This search looks for the biaxial strain in the (110) plane at which the band gap of ZrSO (P4/nmm) equals 1.110 eV, with a tolerance of 0.005 eV. The calculations are done with r2SCAN in VASP 6.6.1. Runs can be performed at -3.6, -2.4, -1.2 and 0 % and at no other settings.

A first calculation at 0 % yields 1.189 eV. A value too high at the extreme setting leaves settings on one side only. Of these, −2.4 % comes next. Its result is 1.109 eV. With the target at 1.110 eV, the result falls within the tolerance. The search therefore stops. An interpolation between the runs places the exact value of 1.110 eV near −2.37 %.